Among 10 crystals that contain lithium, one with an effective electron mass of 0.47 mₑ, within 0.04 mₑ, was sought by calculating candidates in sequence with FLEUR and WC. I took the structures from an earlier relaxation with PBE. The minimum direct gap of each candidate is known from earlier calculations and is listed in the following table.

| candidate | structure | minimum direct gap (eV) |
|---|---|---|
| Li2TaNbO6 | R-3 | 2.92 |
| Li2TaSbO6 | R-3 | 3.26 |
| K2LiSb | Cmcm | 0.92 |
| LiInO2 | P-6m2 | 0.74 |
| Li4PbSe2I2 | P4/mmm | 0.79 |
| NaLiIr2O4 | P2/m | 1.39 |
| LiYTe2 | R3m | 2.01 |
| LiLaSn2O6 | Fm-3m | 1.30 |
| Na3Li2Cl5 | C2/m | 5.15 |
| LiYF4 | R-3m | 6.81 |

Earlier results show a tendency among crystals that contain lithium: a larger minimum direct gap mostly goes with a larger effective electron mass. This served as a guide for the choice.

A first calculation for LiInO2 gave 0.14 mₑ. To bring the value up, I chose LiYTe2, whose minimum direct gap is larger at 2.01 eV. Its result was 2.44 mₑ. From the last two results, a linear estimate pointed to a minimum direct gap of about 0.92 eV. Among the remaining candidates, K2LiSb was closest, with 0.92 eV, and its result was 0.15 mₑ. I estimated the required minimum direct gap at about 1.07 eV with a straight line through the last two points. LiLaSn2O6, at 1.30 eV, was the closest match left and gave 0.20 mₑ. This is too low, so I turned to a crystal with a larger minimum direct gap: NaLiIr2O4, whose minimum direct gap is 1.39 eV. It gave 1.17 mₑ. The results and the search rule place the wanted crystal at a minimum direct gap between 1.30 eV and 1.39 eV. Because no untried candidate lies in that range, the search ends here after five runs. Of the crystals computed, LiLaSn2O6 came nearest, at 0.20 mₑ.